# Which of the crystals of space group P2_1 has the wanted band gap?

This search goes through 10 crystals of space group P2_1, calculating one band gap at a time with PBE in GPAW 26.7.0, until one comes within 0.20 eV of 5.01 eV. Before these calculations, the structures had been relaxed with another method, PBEsol. The table below lists the mean atomic mass of each candidate, which is already known.

```
candidate  mean atomic mass (u)
Ni2SiGe                      55
CoReSi2                      75
NaCaSiHO4                    20
Pd2SiGe                      78
VFeSi2                       41
Pt2SiGe                     123
Co2SbAsS2                    63
CaLiSiHO4                    18
Zn2SiGeN4                    36
SiCO4                        17
```

Earlier results for crystals of space group P2_1 show that those with a higher mean atomic mass mostly have a smaller band gap. We use this to guide the choice of the next candidate.

A first calculation for Zn2SiGeN4 gives 2.74 eV. The value falls short of the target, so we go to a lower mean atomic mass. For SiCO4 (mean atomic mass 17 u), the result is 6.40 eV. The linear estimate from the last two results is a mean atomic mass of about 24 u. The closest remaining candidate is NaCaSiHO4, with 20 u, and it yields 4.73 eV. That is too low. Moving to a lower mean atomic mass, we take CaLiSiHO4, whose mean atomic mass is 18 u. Its result is 5.10 eV. This crystal is the one we were looking for, so the search ends after four runs.